The aim is to find the pressure at which MnCuO2 (P-1) has a lattice parameter a of 2.8730 Å, to within 0.0020 Å. I use PBE in VASP. I can run calculations only at the following settings: 0, 1.5, 3 and 4.5 GPa.

My first run is at 0 GPa. It gives 2.8879 Å. My current result is too high, and pressure usually shortens the lattice parameters. I therefore chose 1.5 GPa and obtained 2.8782 Å.

A linear estimate from the two latest runs gives about 2.3 GPa. The closest setting I can use is 3 GPa. It gives 2.8688 Å. I stop here without a hit. The target, 2.8730 Å, falls between the results for the adjacent settings 1.5 GPa and 3 GPa, and neither result is close enough. I record 3 GPa as the closest, with 2.8688 Å, and a linear estimate of about 2.3 GPa for the point where 2.8730 Å would be reached.